**Search over biaxial strain in the (001) plane for a target maximum zone-centre phonon frequency without LO shift in BeO (P4_2/mnm)**

The target is a maximum zone-centre phonon frequency without LO shift of 994.39 cm⁻¹ for BeO (P4_2/mnm), within 1.00 cm⁻¹. To find the biaxial strain in the (001) plane that gives it, runs with r2SCAN in the unnamed code were made. At present, runs can be set up at -2, -1, 0, +1 and +2 % only.

With the first setting, 0 %, the value is 996.61 cm⁻¹. One run leaves the direction open, and the value is too high. The second run, at +1 %, gives 990.59 cm⁻¹. Although 994.39 cm⁻¹ lies between the results for 0 % and +1 %, two neighbouring settings, neither is within the tolerance, and the search stops without a match. The nearer is 0 %, giving 996.61 cm⁻¹. Linear interpolation between them reaches the target at about +0.4 %.